# Search over share of Al replaced by Ga for the lattice parameter c of AlBN2 (P3m1)

Question: at which share of Al replaced by Ga does the lattice parameter c of AlBN2 (P3m1) reach 4.7760 Å, within 0.0070 Å? The answer is obtained from PET-OMat-S calculations in UPET. Calculations are available only at 0, 33.3, 66.7 and 100 %.

Run 1: 33.3 %, result 4.7306 Å. Too low, and with a single point the direction is undetermined. A second run at 66.7 % yields 4.7738 Å. This satisfies the tolerance for the target value 4.7760 Å, and the search ends after two runs.